**Pressure required for a target density in Zn2Cd3HgTe6 (P3m1)**

The target is a density of 6.591 g/cm³ for Zn2Cd3HgTe6 (P3m1), within 0.040 g/cm³, and the setting to be found is the pressure. All runs use PET-MAD-S 1.6 in UPET. Calculations can be run only at the following settings: 0, 1.5, 3, 4.5 and 6 GPa.

The first run, at 0 GPa, gives 6.018 g/cm³.

With the result too low, the choice of the next setting follows from the fact that pressure raises the density. Running 3 GPa gives 6.417 g/cm³.

From the last two runs, a linear estimate places the target near 4.3 GPa. The run at 4.5 GPa, the nearest available setting, gives 6.588 g/cm³.

This is within the tolerance, so the search ends here after three runs.